The aim is to find, among 12 crystals that contain zinc, one with a volume per atom of 17.57 Å³, within 0.40 Å³. We calculate the volume per atom for one candidate at a time with PBE in the unnamed code. The table below gives the known mean atomic mass of each candidate.

| candidate | mean atomic mass (u) |
|---|---|
| MgZn2O3 (Imm2) | 33.84 |
| Mg2Zn3CdO6 (C2) | 37.76 |
| ZrZnCu2S4 (I-4) | 51.49 |
| ZnSiBi2 (R3m) | 127.86 |
| ZnAu2Sb2 (I4/mmm) | 140.57 |
| CaZnO2 (P-6m2) | 34.36 |
| Zn4Be4SeS7 (P3m1) | 37.56 |
| Zn2SiGeAs4 (I-4) | 66.40 |
| ZnCd3O4 (Pm-3m) | 58.33 |
| ZnF2 (P4_2/mnm) | 34.46 |
| Nb2ZnCdO7 (C2) | 43.24 |
| Zn4CdCuO6 (Cm) | 44.46 |

For crystals that contain zinc, earlier results point to a rule: a higher mean atomic mass usually means a larger volume per atom. That guides the choice of candidates.

A first calculation for ZnF2 gives a volume per atom of 12.20 Å³. The result is below the target, so the next candidate should have a higher mean atomic mass. Zn2SiGeAs4, with 66.40 u, comes out at 22.81 Å³. From the last two results, a straight line suggests a mean atomic mass of roughly 50.63 u. We try ZrZnCu2S4 (51.49 u), the nearest remaining, and get 20.30 Å³. Too high. We move to a lower mean atomic mass and try Zn4Be4SeS7 (37.56 u), which gives 17.69 Å³. So this is the crystal we were looking for.